### Locating a required density of states near the Fermi level among films that contain zirconium

From a set of 11 films that contain zirconium, a crystal with a density of states near the Fermi level of 1.18 states/eV per atom, within 0.03 states/eV per atom, is to be found. For this, PBE calculations in VASP 6.6.1 are carried out on one candidate after another. Values of the mean nearest-neighbour distance from earlier calculations are available for all candidates and are collected below.

\begin{tabular}{lrrr}
\hline
candidate & crystal structure & film & mean nearest-neighbour distance (Å) \\
\hline
ZrCuSiAs(100) & P4/nmm & 3.7 Å & 2.4869 \\
ZrWTe8(100) & P422 & 13.2 Å & 2.8679 \\
ZrTa4C5(010) & Immm & 6.8 Å & 2.1845 \\
Zr2Al3Ir3(100) & – & 8 Å, Ir at the surface & 2.5612 \\
Zr10Zn3Cu2(100) & – & 8 Å, Cu at the surface & 2.8655 \\
ZrNbN2(11-20) & P-6m2 & 6.1 Å & 2.0999 \\
ZrHfN2(110) & P4/mmm & 6.8 Å & 2.2188 \\
Zr3Ti2Si10(001) & – & 9 Å, Ti at the surface & 2.5144 \\
Zr3Al(111) & Cu3Au type & 7.6 Å & 3.0211 \\
ZrNiP2(100) & P4/nmm & 5.4 Å & 2.3847 \\
ZrTa5C6(100) & C2/m & 4.8 Å & 2.1887 \\
\hline
\end{tabular}

Earlier results show a trend for films that contain zirconium: those with a larger mean nearest-neighbour distance mostly have a higher density of states near the Fermi level. Candidates are chosen with this in mind.

The search starts with Zr3Al(111), for which the calculation gives 1.81 states/eV per atom. The result lies above the target. Moving to a smaller mean nearest-neighbour distance, the next candidate is Zr2Al3Ir3(100) (2.5612 Å), which gives 0.70 states/eV per atom. Joining the last two results by a straight line places the target near a mean nearest-neighbour distance of 2.7601 Å. Among the candidates left, Zr10Zn3Cu2(100) (2.8655 Å) is the closest, and its calculation yields 1.20 states/eV per atom. This lies within the tolerance, and the crystal is accordingly the one being looked for.